The goal is a minimum optical phonon frequency of 38.44 cm⁻¹, within 4.00 cm⁻¹. We test 10 crystals of space group Pm one by one, using PET-MAD-S 1.6 in UPET 0.3.1. Earlier calculations give the bulk modulus of each candidate:

\begin{tabular}{lr}
\hline
candidate & bulk modulus (GPa) \\
\hline
Ru3Mo3P2 & 245.68 \\
In8Sb3N5 & 55.11 \\
ZrVSiGe & 138.69 \\
Al2Ga4SbN5 & 133.12 \\
GaIn2Sb2As & 48.02 \\
Si5C7 & 221.10 \\
Ti3MoSi3Ge & 136.92 \\
Ga2Au2SeS3 & 73.81 \\
YScAl2N4 & 156.22 \\
Zr3WSi4 & 158.13 \\
\hline
\end{tabular}

In earlier results for crystals of space group Pm, a higher minimum optical phonon frequency mostly comes with a higher bulk modulus. Candidates are chosen with this in mind.

We start with Zr3WSi4. It gives 112.65 cm⁻¹. This is too high, so a crystal with a lower bulk modulus is next: GaIn2Sb2As, with 48.02 GPa. It gives 35.82 cm⁻¹. The tolerance is met. The search is complete after two runs.